For Ag6Mo (Fm-3m), the mean nearest-neighbour distance depends on the strain along [111] under uniaxial stress. Runs with MACE-MPA-0 in MACE find the strain along [111] under uniaxial stress that gives 2.871 Å, within 0.001 Å. Runs are possible only at -1.5, -1, -0.5 and 0 %.

At -1 %, the first run gives 2.879 Å. Result so far: too high. From physics, stretching a crystal usually moves its atoms apart. The search therefore continues with -1.5 %, which gives 2.871 Å. The run at -1.5 % gives 2.871 Å. This meets the target of 2.871 Å. Total: two runs.